### The volume per atom of IrO2 (rutile) as a function of the biaxial strain in the (001) plane

Calculations with SevenNet-0 in SevenNet are used to find a biaxial strain in the (001) plane for IrO2 (rutile). At that setting, the volume per atom should equal 11.12 Å³ within 0.03 Å³. Only the settings -2.4, -1.2, 0, +1.2 and +2.4 % can be computed. Values between them are not available.

We begin at 0 %. The result is 11.00 Å³. The current value is too low. We recall that stretching a crystal usually gives it more volume. This points to +2.4 % as the next setting, and the calculation gives 11.25 Å³. The last two runs define a straight line. It meets the target at roughly +1.2 %. The closest setting available is +1.2 %, with a result of 11.12 Å³. This is within the tolerance. No further run is needed.

For reference, the runs are listed below in the order in which they were made.

```
strain (%)  volume per atom (Å³)
0                          11.00
2.4                        11.25
1.2                        11.12
```